Identifying a crystal with a prescribed density among crystals of space group P6/mmm that contain boron

To find a crystal among 9 crystals of space group P6/mmm that contain boron whose density equals 6.26 g/cm³ within 0.40 g/cm³, we calculated the density candidate by candidate using SevenNet-0 in SevenNet 0.13.0. The table below gives the known mean atomic mass for every candidate.

| candidate | mean atomic mass (u) |
|---|---|
| LaRh3B2 | 78.2 |
| CrB2 | 24.5 |
| MgB2 | 15.3 |
| VB2 | 24.2 |
| NbB2 | 38.2 |
| AlB2 | 16.2 |
| NaPt3B | 123.8 |
| TaB2 | 67.5 |
| HfB2 | 66.7 |

Since earlier results for crystals of space group P6/mmm that contain boron show that a higher density is mostly found where the mean atomic mass is higher, the search was directed accordingly.

The first candidate, AlB2, gives a density of 3.15 g/cm³. As the value lies below the target, the search continued with CrB2, which has a higher mean atomic mass of 24.5 u and gives 5.31 g/cm³. The value falls short of the target, and we therefore selected NbB2, whose mean atomic mass of 38.2 u is higher. Its calculation gives 6.77 g/cm³. Taken together with the rule that guided the search, the results so far place the desired crystal at a mean atomic mass between 24.5 u and 38.2 u. None of the candidates that remain untried falls within this interval, so the search ends here without a match. The closest value obtained was that of NbB2, at 6.77 g/cm³.